# Selection of a crystal with a specified formation energy from crystals that contain indium

The aim was to identify, among 11 crystals that contain indium, a crystal whose formation energy equals -0.9447 eV/atom to within 0.0400 eV/atom. Calculations at the PET-OMAD-S level were run with UPET 0.3.1 for one candidate at a time. The mean atomic mass, already known for each candidate, is listed in the following table.

```
candidate	mean atomic mass (u)
ScInN2 (C2/m)	46.95
AlIn5N6 (P-4m2)	57.09
Al2In (CdI2 type)	56.26
YAl2InN4 (Cm)	39.21
Ga2InN3 (Imm2)	49.38
AlGaIn2Sb2As2 (Cm)	89.96
InS (I4/mcm)	73.44
ScGa3In2N6 (P3m1)	47.32
In2SnTe4 (I-4m2)	122.68
LuIn3 (Cu3Au type)	129.86
VZn2InAs4 (I-4)	74.53
```

For crystals that contain indium, it was found earlier that the formation energy is mostly higher where the mean atomic mass is higher. This trend is used in selecting candidates.

The search was started with AlIn5N6. Its formation energy was found to be -0.2215 eV/atom. The value exceeds the target. Accordingly, ScInN2, whose mean atomic mass is lower at 46.95 u, was calculated next and yielded -0.9211 eV/atom. This crystal is therefore the one that was sought, and the search is ended.